**Search over strain along [001] under uniaxial stress for a wanted uniaxial stress of Ba2NbVO6 (P4/mmm)**

Calculations with PBEsol in VASP 6.6.1 determine the strain along [001] under uniaxial stress that brings the uniaxial stress of Ba2NbVO6 (P4/mmm) to -3.980 GPa within 0.400 GPa. Calculations can be run at -1.5, -0.75, +0.75 and +1.5 % and at no other settings.

At -0.75 % the value is -1.983 GPa.

The result is too high, and more stretching needs more tensile stress. The search therefore continues with -1.5 %, giving -4.132 GPa. That matches -3.980 GPa within tolerance, and the search stops here, after two runs.